Objective: a Young's modulus of 70.35 GPa ± 3.00 GPa among 12 crystals of space group Cm that contain arsenic. Method: PET-OMat-S+D3(BJ) in UPET 0.3.1, one candidate per run.

The candidates and their volumes per atom, as obtained in earlier calculations, are listed here.

```
candidate      volume per atom (Å³)
Bi4AsTeSe3Br                   29.8
AlGaInAs3                      24.6
AlGa2As3                       22.9
Ga5As4P                        22.4
AlGa4AsP4                      20.7
Al5As4P                        22.2
AlGa3InAsP4                    21.6
Bi4AsTe2Se2Br                  30.6
Al3Ga3Sb2As4                   24.8
Ga3SbAsP                       23.8
Al7InSb4As2P2                  25.7
Ga2AsP                         21.5
```

Among crystals of space group Cm that contain arsenic, a larger volume per atom has mostly gone with a lower Young's modulus in earlier results, and the search uses this to choose the next candidate.

Bi4AsTe2Se2Br is calculated first and gives 37.98 GPa. The result is too low. Al7InSb4As2P2, with a smaller volume per atom (25.7 Å³), follows and gives 82.11 GPa. Above target. The next candidate, Bi4AsTeSe3Br, has a larger volume per atom of 29.8 Å³ and returns 39.49 GPa. Result of three runs: the target of 70.35 GPa was not reached. According to the data collected and the rule used to choose candidates, the wanted crystal should have its volume per atom between 25.7 Å³ and 29.8 Å³. No untried candidate lies in that interval. The nearest value was 82.11 GPa, for Al7InSb4As2P2.